Selecting a crystal with a target formation energy from crystals of space group Cm

To identify a crystal with a formation energy of -1.31 eV/atom (tolerance 0.06 eV/atom) among 12 crystals of space group Cm, PBE+D3 calculations were run in CP2K for one candidate at a time. The search was guided by the known mean atomic mass of each candidate, given in the table below.

```json
[
  {"candidate": "Bi4TeSe3S2", "mean atomic mass (u)": 126},
  {"candidate": "MgCd5O6", "mean atomic mass (u)": 57},
  {"candidate": "Sn4SeS7", "mean atomic mass (u)": 65},
  {"candidate": "Ga3In3Sb5As", "mean atomic mass (u)": 103},
  {"candidate": "BiSb3Te6", "mean atomic mass (u)": 134},
  {"candidate": "Sb6Te4Se3S2", "mean atomic mass (u)": 103},
  {"candidate": "In4Te3S3", "mean atomic mass (u)": 94},
  {"candidate": "Ga2InSbAs2", "mean atomic mass (u)": 88},
  {"candidate": "GeSn2Sb", "mean atomic mass (u)": 108},
  {"candidate": "LuAlGaInO6", "mean atomic mass (u)": 48},
  {"candidate": "Zn4B3SbO10", "mean atomic mass (u)": 32},
  {"candidate": "Zn3CdHg2Te6", "mean atomic mass (u)": 123}
]
```

Among crystals of space group Cm, earlier results showed that the formation energy was mostly higher where the mean atomic mass was higher, and candidates were chosen accordingly.

For GeSn2Sb, the first crystal calculated, the result was 0.08 eV/atom.

Since the value exceeded the target, the next candidate had a lower mean atomic mass. This was LuAlGaInO6 (48 u), which gave -2.41 eV/atom.

Fitting a straight line to the last two points gave a mean atomic mass of roughly 75 u for the target. The candidate nearest to this, Sn4SeS7 (65 u), gave -0.42 eV/atom.

According to a linear estimate, the target corresponded to a mean atomic mass of about 57 u. The next candidate was MgCd5O6 (57 u), which gave -1.29 eV/atom.

This value agreed with the target of -1.31 eV/atom within the tolerance, and the crystal was taken as the one sought.